## How the mean nearest-neighbour distance of ZrTiSe4 (P-4m2) depends on pressure: status of the search

I am looking for the pressure at which the mean nearest-neighbour distance of ZrTiSe4 (P-4m2) comes to 2.588 Å (within 0.001 Å), using PET-OMAD-S in UPET. I can only run calculations at the following settings: 0, 1, 2 and 3 GPa.

I started at 0 GPa, which gives 2.600 Å. The value so far was too high. Since pressure usually brings the atoms closer together, I moved to 2 GPa, on the side this points to, and obtained 2.592 Å. From a straight line through the two most recent points, the target should be near 3.0 GPa. Running at 3 GPa, the closest available setting, gives 2.589 Å. This is within the tolerance, so I stopped the search after three runs.